Which of 13 crystals that contain tantalum has a formation energy of −0.323 eV/atom, within 0.030 eV/atom? The formation energy is calculated with PBEsol in VASP 6.6.1, one candidate at a time. For each candidate, the volume per atom is already available from previous calculations.

| candidate | volume per atom (Å³) |
|---|---|
| Ta3Ir3SiGe2 (P-6) | 15.16 |
| TiTaCr2C2 (P4mm) | 10.97 |
| Ta2VP3 (P-6) | 16.57 |
| Ta3W3B2P2 (Amm2) | 13.17 |
| Ti2TaVSi8 (C222) | 13.58 |
| TaAl2Pt (I4/mmm) | 15.48 |
| TaSi3Ge3C (P3m1) | 18.46 |
| Ta3VS10 (Amm2) | 27.12 |
| ZrTa3Si4 (Pmmm) | 15.98 |
| Ta4VC5 (R-3m) | 10.55 |
| Ta2NbP3 (Amm2) | 15.52 |
| Ba2LaTaCu2O8 (P4/mmm) | 13.30 |
| TaVN2 (P4/mmm) | 9.65 |

Earlier results for crystals that contain tantalum show that those with a larger volume per atom mostly have a higher formation energy. This guides the choice.

The first candidate is Ta3Ir3SiGe2. Its formation energy comes out as −0.522 eV/atom.

To raise the value, a candidate with a larger volume per atom is taken: Ta2VP3, at 16.57 Å³. The result is −0.347 eV/atom.

This crystal fulfils the condition. The search ends after two runs.